## Biaxial strain in the (0001) plane required for a target strain normal to the plane of Cu5Au3Sb8 (P-3m1)

Target: a strain normal to the plane of 1.070 % for Cu5Au3Sb8 (P-3m1), within 0.200 %, set by biaxial strain in the (0001) plane. Runs use PBEsol in VASP 6.6.1. Calculations are available only at -2, -1, +1 and +2 %.

Starting at +2 % gives -1.644 %.

With the value too low and given that a crystal that is stretched in a plane usually gets thinner across it, the next run uses +1 %. It gives -0.902 %.

By a straight line through the last two results, the target lies at about -1.7 %. Run at the nearest setting, -2 %: 2.164 %.

The last two runs, joined by a straight line, reach the target at about -0.9 %. The run at -1 %, the nearest setting, yields 1.029 %.

The target 1.070 % is met within the tolerance, which ends the search after four runs.